Using VASP 6.6.1 with PBEsol, the product of resistivity and mean free path is calculated for candidates from 8 crystals of the Cu3Au type that contain lead, one at a time, until one reaches 8.209 ×10⁻¹⁶ Ω m² within 0.500 ×10⁻¹⁶ Ω m².

The candidates and their volume per atom, as obtained in earlier calculations, are tabulated below.

| candidate | volume per atom (Å³) |
|---|---|
| Al3Pb | 20.68 |
| KPb3 | 30.68 |
| AlPb3 | 27.58 |
| CaPb3 | 28.81 |
| NaPb3 | 28.50 |
| LaPb3 | 29.07 |
| K3Pb | 44.53 |
| YPb3 | 27.77 |

Among crystals of the Cu3Au type that contain lead, a larger volume per atom has mostly gone with a larger product of resistivity and mean free path in earlier results. This trend is used to choose which candidate to try. The search starts with K3Pb, which gives 25.694 ×10⁻¹⁶ Ω m². The result lies above the target. The next choice, AlPb3, has a smaller volume per atom of 27.58 Å³ and gives 8.407 ×10⁻¹⁶ Ω m². The result is within tolerance of the target, which identifies this as the crystal sought.